TiNbRu2 (Heusler): setting the density by means of pressure

The pressure is varied until the density of TiNbRu2 (Heusler) equals 9.31 g/cm³ to within 0.04 g/cm³. Each run is a calculation with PBE in SIESTA 5.4.2. Calculations are available only at the following settings: 0, 5, 10 and 15 GPa.

The first run, at 0 GPa, gives 9.24 g/cm³. The present value is too low. As pressure raises the density, the appropriate next setting is 5 GPa. The calculation at this setting gives 9.44 g/cm³. For the neighbouring settings 0 GPa and 5 GPa, the calculated values enclose the target of 9.31 g/cm³. Neither is within the tolerance, so the search closes without a result. The closest value, 9.24 g/cm³, belongs to 0 GPa, and a linear estimate places the target near 1.8 GPa.